**Selecting from crystals of four elements by Debye temperature**

This search covers 13 crystals of four elements, and the aim is a Debye temperature of 528.1 K within 20.0 K. Candidates are calculated one by one with PET-MAD-S 1.6 in UPET. Earlier calculations give the volume per atom of each candidate, as listed below.

| candidate | volume per atom (Å³) |
|---|---|
| Nb5MoB3C3 (P3m1) | 11.6 |
| La2SeNF (C2/m) | 22.2 |
| AlGaInSb3 (I4mm) | 26.9 |
| HfTa2NbC4 (R3m) | 11.4 |
| Si5Ge3PbC3 (Cm) | 16.6 |
| Zn3Hg3Te4Se2 (P3m1) | 29.9 |
| Be2GaCuS4 (I-42m) | 16.4 |
| Al6SbAs3N2 (P3m1) | 19.2 |
| Hf2TiNbC4 (C2/m) | 11.5 |
| Tl2SnAs2S6 (P-3) | 26.1 |
| NbMo3C2N2 (P3m1) | 10.5 |
| Si3SnSe7S (P1) | 27.1 |
| ZrNb2CN2 (I4/mmm) | 11.5 |

For crystals of four elements, earlier results point to a link: a larger volume per atom usually comes with a lower Debye temperature. The search uses this as a guide. The search opens with ZrNb2CN2, which gives 601.9 K. With the result too high, Be2GaCuS4 is chosen for its larger volume per atom of 16.4 Å³. It yields 479.8 K. Too low. Next comes Nb5MoB3C3, whose volume per atom is smaller, at 11.6 Å³, and its result is 533.3 K. Here the search stops, since this crystal meets the target within the tolerance.